For Sn (diamond), the biaxial strain in the (110) plane is sought at which the mean nearest-neighbour distance equals 2.8288 Å within 0.0010 Å. All runs use HSE06 in the unnamed plane-wave code. Runs exist for -1, -0.5, 0, +0.5 and +1 % only.

The first run, at 0 %, gives 2.8388 Å.

So far the result is too high, and stretching a crystal usually moves its atoms apart. The search therefore moves to −0.5 %, which gives 2.8294 Å. That result meets the target of 2.8288 Å within the tolerance, so no further runs are needed.